The task in this exercise is to find the pressure that brings the density of Sc2ZnSi (P4/mmm) to 4.63 g/cm³, to within 0.01 g/cm³, using LDA as implemented in SIESTA. Calculations are available only at the following settings: 0, 1.5, 3, 4.5 and 6 GPa.

To start, we try 0 GPa, which gives 4.50 g/cm³. The value so far is too low. Because pressure raises the density, the next setting should lie on the side this indicates, so we try 3 GPa. It gives 4.63 g/cm³. That value lies close enough to the target of 4.63 g/cm³, and the search stops after two runs.